The task is to find which of 13 crystals of space group I4/mmm comes to a maximum zone-centre phonon frequency without LO shift of 194.8 cm⁻¹, allowing 8.0 cm⁻¹. The candidates are calculated with EAM in LAMMPS, one at a time.

For every candidate, the mean atomic mass is already available, as shown below.

| candidate | mean atomic mass (u) |
|---|---|
| AgW4 | 168.6 |
| Al2CoNi | 42.9 |
| TaPd3 | 125.1 |
| Au5Pd3 | 163.0 |
| Fe4Pt | 83.7 |
| Fe5Cu3 | 58.7 |
| Cu2Pb | 111.4 |
| Fe4Pd | 66.0 |
| W4Mo3 | 146.2 |
| Fe4Ni | 56.4 |
| Ta8Pt | 182.5 |
| Fe3Co2 | 57.1 |
| MgPd2Pt5 | 151.6 |

For crystals of space group I4/mmm, previous calculations suggest that a higher mean atomic mass usually goes together with a smaller value of the maximum zone-centre phonon frequency without LO shift. The search made use of this trend. The first candidate is W4Mo3, and its maximum zone-centre phonon frequency without LO shift comes out as 242.3 cm⁻¹. The value is too high. The next choice is therefore AgW4, which has a higher mean atomic mass of 168.6 u, and its result is 199.1 cm⁻¹. This result is close enough to the target of 194.8 cm⁻¹, so the search ends with this crystal after two runs.